Among 14 crystals of four elements, a crystal with a mean nearest-neighbour distance of 2.065 Å ± 0.030 Å is sought. Candidates are calculated one by one with PBEsol in VASP 6.6.1.

The following table gives the mean atomic mass, known beforehand, for every candidate.

```
candidate,mean atomic mass (u)
MgCd5SeS5 (Cm),68.80
CoAuSiGe (Pmn2_1),89.15
Ti2TaVO8 (Pmm2),37.97
Ba2CeCu3O7 (Pmmm),55.19
Hf2ZnCdO6 (R3),63.08
SiGePbC (I2_12_12_1),79.98
SrZnAsI (Pmm2),88.71
TiNiSiGe (Pm),51.82
SrCaAu4As4 (C2/m),121.53
TiTa3Nb2C3 (Cm),90.28
AlGa2In2Sb5 (P1),100.49
TiNbV2O8 (Cmmm),30.89
Ti2Ni3PtSi2 (Pm),65.38
Cs2CdHgCl6 (Fm-3m),79.15
```

Among crystals of four elements, a higher mean atomic mass mostly goes with a larger mean nearest-neighbour distance, according to earlier results. The choice of the next candidate follows this trend.

The search begins with Ti2TaVO8, for which the calculated mean nearest-neighbour distance is 1.859 Å. The value is below the target. The next candidate, Ba2CeCu3O7, has a higher mean atomic mass (55.19 u) and gives 2.093 Å. This is within the tolerance of the target, so this crystal is the one sought.